The question was at which share of Sn replaced by Ca the transverse speed of sound of SnSe (rock salt) would reach 2.31 km/s, within 0.02 km/s, and we answered it with r2SCAN calculations in GPAW. Only the settings 0, 25, 75 and 100 % are admissible for the calculations.

The first run, at 25 %, gave 2.35 km/s. The value so far was too high. One point could not tell us the direction, so a second run at 75 % was needed, and it gave 2.74 km/s. Since the last step made things worse, we switched to the other side with a run at 0 % and got 2.31 km/s. So we had hit the target within the tolerance and stopped.

All of the runs from above are collected in the table below, first to last.

| share replaced (%) | transverse speed of sound (km/s) |
|---|---|
| 25 | 2.35 |
| 75 | 2.74 |
| 0 | 2.31 |